Among 16 films that contain lanthanum, the one with a density of states near the Fermi level of 1.92 states/eV per atom, within 0.06 states/eV per atom, is sought. The density of states near the Fermi level is calculated with PBEsol in the unnamed plane-wave code for one candidate at a time.

The mean nearest-neighbour distance of each candidate, known from earlier calculations, is listed below.

| candidate | crystal structure | film | mean nearest-neighbour distance (Å) |
|---|---|---|---|
| Ba3LaAs2(100) | Immm | 7.0 Å | 3.16 |
| Th3La2N5(001) | – | 13 Å, La at the surface | 2.44 |
| LaTiO3(100) | Pnma | 11.2 Å | 2.04 |
| La2SbTe3(100) | P4/nmm | 6.6 Å | 3.11 |
| Ac3La2(110) | – | 10 Å, La at the surface | 3.64 |
| LaMnSi2(001) | Cmcm | 6.0 Å | 2.52 |
| LaInCu2(110) | Heusler | 4.8 Å | 2.69 |
| SrLa(11-20) | WC type | 3.9 Å | 3.73 |
| LaNi2P2(100) | I4/mmm | 7.9 Å | 2.34 |
| La2Sc4Pt9Si6(010) | – | 13 Å, La at the surface | 2.53 |
| AcLaAg2(111) | – | 9 Å, Ag at the surface | 3.19 |
| Li7La3In2Bi6(10-10) | – | 12 Å, In at the surface | 2.92 |
| La3InCu6Au2(110) | – | 7 Å, Au at the surface | 2.73 |
| LaNiBP(100) | P4/nmm | 6.0 Å | 2.13 |
| LaAlSi2(11-20) | P-3m1 | 4.2 Å | 2.59 |
| LaRu2As2(100) | I4/mmm | 4.2 Å | 2.51 |

Candidates are selected using a trend found in earlier results for films that contain lanthanum: those with a larger mean nearest-neighbour distance mostly have a higher density of states near the Fermi level.

The search starts with Li7La3In2Bi6(10-10), which gives 0.36 states/eV per atom.

A larger mean nearest-neighbour distance is sought in the next candidate because the last result lies below the target. This leads to SrLa(11-20), with 3.73 Å, which gives 2.36 states/eV per atom.

Drawing a straight line through the last two points, the target should sit near a mean nearest-neighbour distance of 3.55 Å. Ac3La2(110) is nearest among those left, with 3.64 Å, and comes out at 1.92 states/eV per atom.

With this result inside the tolerance, the crystal is identified as the one sought, after three runs.